# Adjusting biaxial strain in the (0001) plane to reach a target band gap for AlGa3O6 (R3)

We sought the biaxial strain in the (0001) plane at which the band gap of AlGa3O6 (R3) reaches 2.74 eV, within 0.03 eV, using PBEsol calculations in VASP. Runs are available at 0, +1, +2 and +3 % and at no other settings.

A calculation at 0 % gives a value of 3.29 eV. Since the first run was made at an extreme setting and the value obtained was too high, the remaining settings all lie on one side. Of these, +1 % is the next, and it gives 3.12 eV.

From the last two runs, a linear estimate puts the target at approximately +3.2 %. At +3 %, the closest available setting, the value is 2.72 eV. With the target of 2.74 eV now matched within the tolerance, the search ends after three runs.